The aim is to determine the biaxial strain in the (100) plane at which the volume per atom of Al3CoCu3 (Imm2) reaches 13.083 Å³ to within 0.010 Å³. The question is addressed through calculations with MACE-MPA-0 in MACE 0.3.16. Runs were possible at 0, +0.75, +1.5 and +2.25 % only, and the discussion below is confined to these settings.

Beginning at 0 %, the first run returns 12.786 Å³. At +0.75 %, the calculation gives 12.876 Å³. This setting was selected because the preceding value was too low and because stretching a crystal usually gives it more volume. The straight line defined by the last two results crosses the target at roughly +2.48 %. The run at +2.25 %, the nearest setting, gives 13.081 Å³. At +2.25 %, the calculation gives 13.081 Å³, which satisfies the target of 13.083 Å³. In total, three runs were required.